This workflow searches for the pressure that brings the lattice parameter c of YScAl2N4 (Cmmm) to 3.0807 Å (tolerance 0.0040 Å). Each run is a PET-MAD-S 1.6 calculation in UPET. No intermediate settings are available, as runs are limited to 0, 4, 8, 12 and 16 GPa.

The search begins with a run at 0 GPa. The result is 3.1379 Å. At this point the result is too high. It is known that pressure usually shortens the lattice parameters, so the search moves to 4 GPa, obtaining 3.1183 Å. A straight line through the last two runs reaches the target at about 11.7 GPa. The nearest available setting is 12 GPa, which gives 3.0834 Å. That is within the tolerance of the target value, and no further runs are needed.